### Search of crystals of space group Fm-3m for a target mean nearest-neighbour distance

The search covers 9 crystals of space group Fm-3m. Target: a mean nearest-neighbour distance of 2.150 Å, tolerance 0.020 Å. Each candidate is calculated separately with PBE in VASP 6.6.1.

For guidance, the already known mean atomic mass of the candidates is tabulated below.

\begin{tabular}{lr}
\hline
candidate & mean atomic mass (u) \\
\hline
Ba2TaSbO6 & 67.3 \\
Sr2ZrPbO6 & 57.0 \\
Ca2ZrPbO6 & 47.5 \\
Ba2NaRuO6 & 49.5 \\
Cs2NaMnF6 & 45.8 \\
Li2TaNbO6 & 38.4 \\
Ba2ZrPbO6 & 66.9 \\
ScTaPb2Se6 & 111.4 \\
W3Mo & 161.9 \\
\hline
\end{tabular}

The choice of candidate follows a trend seen in earlier results for crystals of space group Fm-3m. There, a higher mean atomic mass mostly comes with a larger mean nearest-neighbour distance.

The search starts with Cs2NaMnF6, which gives 2.258 Å. The last value is too high. Moving to a lower mean atomic mass, the next candidate is Li2TaNbO6, with 38.4 u. It gives 2.141 Å. This crystal is the one sought. The search is complete.